We look for the pressure at which RbIn6Ag4 (P-6m2) has a density of 8.25 g/cm³, within 0.05 g/cm³. The runs use PET-OMat-S in UPET. Only the following settings are available for calculation: 0, 2, 4 and 8 GPa.

First run: 0 GPa, result 7.19 g/cm³.

The value so far is too low. Since pressure raises the density, the next run uses 4 GPa. It gives 7.80 g/cm³.

Fitting a straight line to the last two runs gives roughly 7.0 GPa. The closest setting is 8 GPa, where the value is 8.24 g/cm³.

The result lies within the tolerance, and the search stops here, after three runs.